The question is which of 9 crystals of space group P6_3/mmc that contain nitrogen has a formation energy of -2.101 eV/atom, within 0.050 eV/atom. The formation energy is calculated with PBE in SIESTA, one candidate at a time.

Earlier calculations give the volume per atom for each candidate, as shown below.

| candidate | volume per atom (Å³) |
|---|---|
| VMo2N3 | 9.7 |
| LuN | 16.0 |
| WMo2N3 | 10.2 |
| CrWN2 | 9.4 |
| RuMoN2 | 10.1 |
| TaMoN2 | 10.5 |
| Ta2NbN3 | 11.0 |
| ScN | 13.6 |
| ZrMoN2 | 11.2 |

For crystals of space group P6_3/mmc that contain nitrogen, earlier calculations indicate that the formation energy is mostly lower where the volume per atom is larger. The search made use of this. The search begins with ZrMoN2, which gives -1.103 eV/atom. The result lies above the target, and the search moves to a larger volume per atom. For ScN (13.6 Å³) the calculation yields -2.079 eV/atom. Its result meets the target of -2.101 eV/atom within the tolerance, which identifies it as the crystal sought.